## Pressure and the density of ZnCu (CsCl type)

This section asks one question. What pressure gives ZnCu (CsCl type) a density of 9.29 g/cm³, within 0.03 g/cm³? Runs with PBEsol in Quantum ESPRESSO settle it. Only the settings 0, 2.5, 5 and 10 GPa are available for runs.

A first run at 0 GPa gives 8.75 g/cm³. The value so far is too low. It is known that pressure raises the density. The next run therefore used 5 GPa and gave 9.03 g/cm³.

By a linear estimate from the last two runs, the target lies near 9.6 GPa. The closest setting is 10 GPa. Its result is 9.28 g/cm³. The value falls within the tolerance. The search took three runs in all.